# Crystals that contain cobalt screened for a given density

This search went through 11 crystals that contain cobalt to find one with a density of 6.60 g/cm³, within 0.20 g/cm³, with the density obtained for each candidate in turn from PBEsol calculations in GPAW 26.7.0. The mean atomic mass of each candidate was already known and is listed below.

```
candidate,mean atomic mass (u)
NbCoO4 (Cmmm),35.97
Na3CoF6 (Fm-3m),24.19
Lu2Co3Ru3B4 (Cmmm),72.77
MnFe4Co3 (P4/mmm),56.89
V2CoRuSi2 (R-3m),53.01
CoSn (CsCl type),88.82
YAl8Co4 (I4/mmm),41.58
Co5Ni2Cu (P3m1),59.45
FeCo4Ni (P3m1),58.38
Co2NiMo2Si4 (P3m1),53.42
TaNbCo5Ru (Pmm2),83.70
```

The choice of the next candidate followed earlier results for crystals that contain cobalt, in which a higher mean atomic mass was mostly accompanied by a higher density.

1. The calculation for the first candidate, MnFe4Co3, gave 8.57 g/cm³.
2. Since the value was too high, the next candidate had a lower mean atomic mass. This was YAl8Co4, with a mean atomic mass of 41.58 u, and it gave 4.95 g/cm³.
3. A linear estimate from the last two results placed the target near a mean atomic mass of 48.56 u. The closest remaining candidate was V2CoRuSi2 (53.01 u), which gave 6.14 g/cm³.
4. With the result too low, we chose Co2NiMo2Si4, whose mean atomic mass of 53.42 u was higher. Its calculation gave 6.56 g/cm³.

This crystal met the requirement, and no further candidates were checked.